We want to know the biaxial strain in the (001) plane at which Ta6SiGe (Pm-3) has a density of 15.19 g/cm³, to within 0.04 g/cm³. The runs below were done with PBEsol in VASP. Keep in mind that runs exist for -2, -1, 0, +1 and +2 % only.

At -1 %, the first run gives 15.07 g/cm³.

We know that stretching a crystal usually lowers its density. With the value too low, the next run uses -2 % and gives 15.26 g/cm³.

Neither -2 % nor -1 %, which are adjacent settings, gives a result within the tolerance, although 15.19 g/cm³ falls between their results. Of the two, -2 % is closer, with 15.26 g/cm³. A linear estimate places the crossing at about -1.6 %.